Dependence of the mean nearest-neighbour distance of CrMoBiSb3 (Pm) on strain along [100] under uniaxial stress

A search was made for the strain along [100] under uniaxial stress that brought the mean nearest-neighbour distance of CrMoBiSb3 (Pm) to 2.7222 Å, within 0.0010 Å, using calculations with MACE-MPA-0 in MACE 0.3.16. Runs were possible only at the following settings: -2.4, -1.2, 0, +1.2 and +2.4 %.

The initial setting was 0 %, for which 2.7340 Å was obtained.

The current value was too high, and because stretching a crystal usually moves its atoms apart, the search turned to the side this implied. At -1.2 % the result was 2.7289 Å.

A linear estimate put the target at approximately -2.8 %. The closest setting that could be used was -2.4 %, where the result was 2.7228 Å.

This met the target of 2.7222 Å within the tolerance, and no further runs were made.